The band gap across crystals of two elements: a search for a set value

The task is to find which of 13 crystals of two elements has a band gap of 1.77 eV, within 0.20 eV. The band gap is calculated for one candidate at a time with AM05 in VASP. The calculations used structures previously relaxed with r2SCAN.

The mean atomic mass of each candidate is already known and is listed below.

```
candidate    structure  mean atomic mass (u)
PtSi              Pnma                 111.6
Ga3Fe         P4_2/mnm                  66.3
ZnS             P6_3mc                  48.7
CN                Pnnm                  13.0
HfO2            rutile                  70.2
CaC2          P4_2/mnm                  21.4
Pd4S           P-42_1c                  91.5
WB            I4_1/amd                  97.3
Si2Ge             C2/m                  42.9
SrPd2      cubic Laves                 100.2
HfO2            P2_1/c                  70.2
Ga2O3             C2/m                  37.5
CoCu4             R-3m                  62.6
```

Among crystals of two elements, a higher mean atomic mass has in earlier results mostly gone with a smaller band gap, and the choice is made accordingly. Si2Ge is calculated first. Its band gap is 0.41 eV. Since the value falls short of the target, the search moves to a lower mean atomic mass and takes CaC2 (21.4 u). Its result is 1.84 eV. The value is within the tolerance of the target, so this is the crystal that was looked for, and two runs were needed.